**Which share of Se replaced by S gives Cd4TeSe3 (Pmm2) the desired density**

We seek the share of Se replaced by S that brings the density of Cd4TeSe3 (Pmm2) to 5.495 g/cm³. The tolerance is 0.030 g/cm³. Calculations use PBEsol in GPAW 26.7.0. Calculations are available only at 0, 33.3, 66.7 and 100 %.

We start at 66.7 %. This gives 5.424 g/cm³. The result is too low. To find the direction, we run at 100 % and obtain 5.244 g/cm³.

This step went in the wrong direction. At 33.3 %, on the other side, the result is 5.596 g/cm³. Between the neighbouring settings 33.3 % and 66.7 %, the result passes through the target of 5.495 g/cm³. Neither setting is within the tolerance. The nearest result is 5.424 g/cm³ at 66.7 %. By linear interpolation, the target would be reached at about 53 %.